For BeO (wurtzite), we vary the pressure until the lattice parameter c matches 4.22 Å to within 0.01 Å, calculated with LDA in ABINIT 10.8.3. Runs can be carried out only at 0, 5, 10 and 20 GPa, with no intermediate settings.

At 0 GPa, the initial calculation yields 4.32 Å. 5 GPa is chosen next because the value is too high and pressure usually shortens the lattice parameters. This run gives 4.29 Å. A linear estimate from the last two points places the target near 16.7 GPa. We run the closest setting, 20 GPa, and obtain 4.22 Å. This value falls inside the tolerance, which concludes the search.